# Control of the volume per atom of ZrHf4N5 (Immm) by the biaxial strain in the (001) plane

Using PET-OMAD-S in UPET, we determine the biaxial strain in the (001) plane at which ZrHf4N5 (Immm) attains a volume per atom of 11.518 Å³, to within 0.010 Å³. We compute this quantity only at 0, +0.5, +1 and +1.5 %.

At 0 %, the calculation yields 11.449 Å³.

With the current value too low, we turn to +0.5 %, because stretching a crystal usually gives it more volume. This run yields 11.524 Å³. This result lies within the tolerance, and the search ends.